At which strain along [11-20] under uniaxial stress does the minimum direct gap of MgTe (P6_3mc) come to 2.26 eV, within 0.01 eV? Calculations with PBEsol in VASP are used to answer this. Runs can be performed at 0, +1, +2 and +3 %, and at no other setting.

At 0 %, the first run yields 2.36 eV. The first run used the extreme setting at one end of the available range, and its value was already too high. Only settings on one side of it could therefore bring the value down, and the next run used +1 %, which gave 2.33 eV. From a straight line through the two latest runs, the target lies at about +3.3 %. The nearest setting available is +3 %. It gives 2.26 eV. This is within the tolerance, and the search was stopped after three runs.